# Protocol: setting the volume per atom of Zn2PdRu (Pmm2) through the biaxial strain in the (010) plane

The aim of this experiment is to find the biaxial strain in the (010) plane at which Zn2PdRu (Pmm2) has a volume per atom of 13.283 Å³, with a tolerance of 0.010 Å³. The runs use LDA in GPAW 26.7.0. Within this protocol, a run can be made at each of -0.5, 0, +0.5 and +1 %, and at no setting outside this list.

We begin at 0 %, which yields 13.253 Å³.

The present result is too low, and stretching a crystal usually gives it more volume. This points to +0.5 % as the next setting. There the value comes out at 13.325 Å³. Settings 0 % and +0.5 % are adjacent, and their results enclose the target of 13.283 Å³. Both miss it by more than the tolerance. The best available choice is 0 %, which gives 13.253 Å³. A straight line between the two points crosses the target near +0.21 %.